At what biaxial strain in the (110) plane does the volume per atom of Ti3Cu (Cu3Au type) come to 14.99 Å³? A result within 0.01 Å³ is accepted, and each run is made with PBEsol in Quantum ESPRESSO 7.5. Only a limited set of settings is available for the calculations, namely -1, -0.5, 0, +0.5 and +1 %.

First, the calculation is carried out at 0 %. The result is 15.02 Å³. It is known that stretching a crystal usually gives it more volume. With the current value too high, the setting is therefore moved to -0.5 %, and 14.99 Å³ is obtained. The result agrees with the target within the tolerance, so the search is stopped after two runs.